Objective: a minimum direct gap of 1.408 eV ± 0.100 eV among 13 crystals of space group Fm-3m. Method: HSEsol in the unnamed plane-wave code, one candidate per run. All structures were first relaxed with PBEsol and then used as input. The mean atomic mass is already known for all candidates and is listed as follows.

```
candidate,mean atomic mass (u)
Ba2ScNbO6,50.9
Ba2HfTiSe6,97.5
La2TiCdO6,53.4
Ba2HfTiO6,59.7
Ba2ZrTiO6,51.0
La2ZrFeS6,61.7
Ba2ZrPbO6,66.9
Ba2ZrSnO6,58.1
Ba2NbAlO6,49.1
Ba2TiSnO6,53.7
Cs2SnBr6,96.0
Ba2TaAlO6,57.9
La2HfFeS6,70.5
```

The choice of candidates follows a trend seen earlier for crystals of space group Fm-3m. Where the mean atomic mass is higher, the minimum direct gap is mostly smaller. The search begins with La2TiCdO6, for which the result is 4.159 eV. The result is too high. La2HfFeS6, with a higher mean atomic mass (70.5 u), follows and gives 1.403 eV. This is the crystal that was looked for, and the search ends.